Among 10 crystals of 5 elements, one with a formation energy of -0.639 eV/atom, within 0.090 eV/atom, is sought. Each candidate gets its own SevenNet-l3i5 calculation in SevenNet. Known volume per atom of the candidates, taken from earlier calculations:

```
candidate	structure	volume per atom (Å³)
BaSrZrTiO6	I-4	13.796
AlGa4SbAs2P2	Cm	23.547
CaNdTaZnO6	F-43m	12.818
ScInSiGeO7	C2	12.639
NaLiSc4Au2O8	P-1	14.018
Al3Ga5Te2Se2S4	P1	27.072
ScAlGaBiO6	R3	11.185
BiSbAsPO8	Pm	14.936
ZnBe2CdTeSe3	Pmm2	23.209
Co3Ni3Sn4Te3S	Cm	18.947
```

For crystals of 5 elements, earlier calculations found a higher formation energy mostly where the volume per atom is larger. The next candidate is picked on that basis. The search begins with NaLiSc4Au2O8, whose formation energy is -2.526 eV/atom. Since the value is too low, AlGa4SbAs2P2 is tried next for its larger volume per atom of 23.547 Å³. It gives -0.350 eV/atom. A straight line through the last two results puts the target at a volume per atom of about 22.281 Å³. Of those left, ZnBe2CdTeSe3 comes nearest (23.209 Å³) and gives -0.613 eV/atom. That matches the target of -0.639 eV/atom within the tolerance. Search done after three runs.